A minimum optical phonon frequency of 734.4 cm⁻¹, within 10.0 cm⁻¹, is to be found among 8 crystals of space group R3m. Calculations with optB86b-vdW in VASP 6.6.1 are carried out for one candidate at a time.

For each candidate, the mean nearest-neighbour distance has already been calculated. The values are given below.

| candidate | mean nearest-neighbour distance (Å) |
|---|---|
| Al2CS | 2.0393 |
| WS2 | 2.4152 |
| In2TeSe | 2.7651 |
| ZnHgSe2 | 2.5223 |
| Al2TeSe | 2.5649 |
| Si3Ge | 2.3725 |
| BN | 1.4505 |
| GeS | 2.5585 |

Earlier results for crystals of space group R3m show that those with a larger mean nearest-neighbour distance mostly have a lower minimum optical phonon frequency. This is used to guide the choice of candidates.

For the first candidate, Al2CS, the calculation gives 145.9 cm⁻¹. A crystal with a smaller mean nearest-neighbour distance is needed because the last value is too low. The choice falls on BN (mean nearest-neighbour distance 1.4505 Å), which gives 736.6 cm⁻¹. After two runs, BN is found to meet the target, with 736.6 cm⁻¹.